Locating a crystal with a given minimum direct gap among crystals of three elements

The search is among 8 crystals of three elements. The target is a minimum direct gap of 0.52 eV, within 0.04 eV. Calculations are made singly, with PBE+D3 in VASP 6.6.1.

The mean atomic mass of each candidate is available beforehand. It is shown here.

| candidate | mean atomic mass (u) |
|---|---|
| Mg4HgO5 (Immm) | 37.78 |
| Al2SeS (R3m) | 41.25 |
| GaIn2N3 (P-3m1) | 56.90 |
| Ga3InS4 (P3m1) | 56.53 |
| Sr2ZnP2 (Ibam) | 60.51 |
| AlInP2 (R3m) | 50.94 |
| Ga3InSe4 (P3m1) | 79.98 |
| Ga3InTe4 (P3m1) | 104.30 |

For crystals of three elements, earlier results indicate that a higher mean atomic mass mostly goes with a smaller minimum direct gap. The candidates are chosen with this in mind.

The first choice is AlInP2, with a result of 1.55 eV.

Too high a value is found. Next comes Ga3InSe4, whose mean atomic mass is higher, at 79.98 u. The result is 0.52 eV.

This crystal is accordingly the one looked for, and no further crystals are examined.